# Screening of crystals that contain iodine for a chosen band gap

I wanted to find which of 11 crystals that contain iodine has a band gap of 3.9 eV, within 0.2 eV, calculating the band gap for one candidate at a time with LAK in VASP 6.6.1. The geometries come from a prior relaxation with PBE.

I list the candidates with their mean atomic mass, which was available before the search.

| candidate | structure | mean atomic mass (u) |
|---|---|---|
| Li4ICl3 | R-3m | 32.6 |
| BaIF | P4/nmm | 94.4 |
| ZnHgBiI | P3m1 | 150.5 |
| Li2MgI4 | P-42m | 78.0 |
| Cs2TeI6 | Fm-3m | 128.3 |
| Rb2Sr2I3Cl3 | Pmmm | 83.3 |
| Cs2Cu2I3Cl3 | Cm | 88.0 |
| KSnI3 | cubic perovskite | 107.7 |
| Ag6TeSI2 | C2 | 106.1 |
| SnSb2P2I2 | R3m | 96.9 |
| Cs2SnI4Br2 | Imm2 | 116.9 |

Earlier results for crystals that contain iodine show that those with a higher mean atomic mass mostly have a smaller band gap. I use this to guide the choice. I began with Ag6TeSI2, whose band gap I calculated as 1.1 eV. Since the value falls short of the target, I took Rb2Sr2I3Cl3, whose mean atomic mass is lower at 83.3 u. The result was 4.0 eV. This crystal is the one I was looking for.